# Which biaxial strain in the (110) plane puts the mean nearest-neighbour distance of AlPtMo6 (Pm-3) where I want it

Goal: a mean nearest-neighbour distance of 2.513 Å for AlPtMo6 (Pm-3), within 0.001 Å, by tuning the biaxial strain in the (110) plane. Calculations: PET-OMat-S in UPET. For this, I am restricted to runs at -1.6, -0.8, 0, +0.8 and +1.6 %.

Starting at +1.6 %, I get 2.531 Å.

Result is too high. From physics, stretching a crystal usually moves its atoms apart. Next I ran +0.8 %, and it gave 2.530 Å.

Right direction, not far enough. Next is 0 %, further on, which gives 2.529 Å.

Closer, but not there yet. Going further in the same direction, -0.8 % gives 2.521 Å.

The last two runs, joined by a straight line, point to about -1.60 %. The closest I can take is -1.6 %, which gives 2.513 Å.

This is within tolerance, so the search ends after five runs.

For the record, these are all the runs in the order they were made.

| strain (%) | mean nearest-neighbour distance (Å) |
|---|---|
| 1.6 | 2.531 |
| 0.8 | 2.530 |
| 0 | 2.529 |
| -0.8 | 2.521 |
| -1.6 | 2.513 |